This search looks for the share of As replaced by P that gives TaAs (I4_1md) a Young's modulus of 252.6 GPa ± 3.0 GPa. The runs are made with PET-OMat-S in UPET. The available settings are limited to 0, 25, 50, 75 and 100 %.

The first run is at 100 % and gives 294.6 GPa. The first run used an end setting. Its result is too high. So the remaining candidates all lie on one side. The run at 50 % comes next. It yields 267.1 GPa. A linear estimate from the last two runs puts the target at about 24 %. The closest setting on offer is 25 %. It gives 253.1 GPa. This meets the target of 252.6 GPa. The search took three runs.